We want to know at which biaxial strain in the (100) plane the density of ReMoSe2S2 (Cm) comes to 7.420 g/cm³, allowing a deviation of 0.020 g/cm³. Calculations with PBE+D3(BJ) in GPAW 26.7.0 give the answer. The set of allowed settings is limited to 0, +1, +2 and +3 %.

A first calculation at 0 % yields 7.639 g/cm³. To correct a value that is too high, we use the fact that stretching a crystal usually lowers its density. This leads to +2 %, and the run gives 7.467 g/cm³. The last two runs define a straight line, which crosses the target at about +2.5 %. At +3 %, the nearest available setting, the result is 7.381 g/cm³. The target 7.420 g/cm³ lies between the results for +2 % and +3 %, which are neighbouring settings, but neither result is within the tolerance. The closest is +3 %, with 7.381 g/cm³. A straight line between the two results reaches the target at about +2.5 %.